Among 9 films with (010) faces, we seek one whose work function is 4.4 eV, to within 0.1 eV. Runs in SIESTA with PBE give the work function candidate by candidate.

Each candidate already has a calculated mean nearest-neighbour distance. The values are these:

| candidate | crystal structure | film | mean nearest-neighbour distance (Å) |
|---|---|---|---|
| Ni2Pd2PtSi2Ge(010) | – | 12 Å, Pt at the surface | 2.385 |
| NiPdSi2(010) | – | 11 Å, Si at the surface | 2.354 |
| VO2(010) | Pnma | 7.7 Å | 1.768 |
| NbWMo(010) | Fmm2 | 9.1 Å | 2.729 |
| NiIrSi2(010) | Pmc2_1 | 12.0 Å | 2.336 |
| In2Ni3Bi2(010) | C2/m | 10.4 Å | 2.629 |
| TaAl(010) | Cmmm | 6.3 Å | 2.802 |
| WMo(010) | Cmmm | 6.7 Å | 2.690 |
| NiSi(010) | Pnma | 10.2 Å | 2.282 |

For films with (010) faces, earlier results link a larger mean nearest-neighbour distance to a smaller work function in most cases. The search uses this to pick candidates.

The candidate TaAl(010) goes first and gives 3.9 eV.

The value is too low. Next comes NiSi(010), with a smaller mean nearest-neighbour distance of 2.282 Å, and it gives 4.6 eV.

The linear estimate from the last two results is a mean nearest-neighbour distance of about 2.431 Å. The nearest remaining candidate is Ni2Pd2PtSi2Ge(010), at 2.385 Å, which gives 4.7 eV.

The rule of thumb fails for Ni2Pd2PtSi2Ge(010), whose result lies further from the target. Other factors than the mean nearest-neighbour distance matter too. Since the value is too high, we choose WMo(010), whose mean nearest-neighbour distance is larger at 2.690 Å. Its result is 4.4 eV.

This is the crystal sought. The search takes four runs in all.